The runs below search for the pressure that gives MgAlNi6C2 (P4/mmm) a mean nearest-neighbour distance of 2.03 Å, allowing 0.01 Å either way. They were done with PBE in SIESTA. The data set contains runs for 0, 5, 10 and 15 GPa, and for no other settings.

The first setting tried is 0 GPa, and the result is 2.05 Å. We know that pressure usually brings the atoms closer together. With the value so far too high, the next run is placed at 5 GPa. It gives 2.03 Å. The result is within the tolerance, so the search stops here.